## Log: screening films with (110) faces by surface energy

I am searching 12 films with (110) faces for a surface energy of 0.7 J/m², within 0.1 J/m², calculating one candidate at a time with PET-OMat-S+D3(BJ) in UPET 0.3.1.

The mean nearest-neighbour distance for every candidate is known from previous runs. Here they are:

```
candidate     crystal structure    film  mean nearest-neighbour distance (Å)
ZrHfO4(110)              I4_1/a   5.4 Å                                2.061
In2GeTe(110)              I-42d   4.5 Å                                2.717
CuCl(110)           zinc blende  11.2 Å                                2.246
TiO2(110)                  C2/m   3.6 Å                                1.826
CdTe(110)           zinc blende   4.7 Å                                2.775
InAgSe2(110)              I-42d   4.3 Å                                2.564
CsTlICl(110)               P4mm  10.3 Å                                3.190
InAs(110)           zinc blende   6.5 Å                                2.653
Sc4InN5(110)             I4/mmm   6.8 Å                                2.203
LuPO4(110)             I4_1/amd   7.2 Å                                1.664
HgS(110)            zinc blende  14.6 Å                                2.526
In4Se3(110)                Pnnm   9.3 Å                                2.741
```

I go by a trend among films with (110) faces: a larger mean nearest-neighbour distance usually comes with a lower surface energy.

For InAgSe2(110), the first candidate, the result is 0.4 J/m².

That is too low, so next is a crystal with a smaller mean nearest-neighbour distance: CuCl(110), at 2.246 Å. It gives 0.1 J/m².

With CuCl(110) the result got further from the target, so the mean nearest-neighbour distance alone does not decide it. To bring the value up I chose TiO2(110), whose mean nearest-neighbour distance of 1.826 Å is smaller. Its result is 0.7 J/m².

Good enough: this crystal meets the target, and it took three runs.